The aim is to locate the share of Ga replaced by Al for which the band gap of GaN (wurtzite) comes to 4.23 eV within 0.10 eV, using G0W0@PBEsol in VASP. The crystal structures were relaxed beforehand with PBE. Runs are only possible at 0, 16.7, 50, 83.3 and 100 %, so the answer has to come from one of those settings.

At 100 %, the first result is 5.62 eV.

The first run used the setting at the very end of the range, and its result was too high, so the search continued with the settings on the only side left, beginning with 50 %. It gave 4.17 eV.

That is within the tolerance of the target, so the search stops here.

If the value is to be 4.23 eV exactly, interpolation between the runs gives about 52.1 %.